Calculations with MACE-MPA-0 in MACE are used to find the pressure at which the lattice parameter a of TiWN2 (R-3m) equals 2.960 Å to within 0.001 Å. The available settings are limited to 0, 1.5, 3 and 6 GPa, and no runs are possible in between.

Starting at 0 GPa, the result is 2.984 Å.

The result so far is too high, and pressure usually shortens the lattice parameters. On that basis the search continues with 3 GPa, which returns 2.973 Å.

The last two runs, joined by a straight line, point to roughly 6.5 GPa. Run at 6 GPa: 2.960 Å.

That meets the target of 2.960 Å within the set tolerance, so no further runs are needed.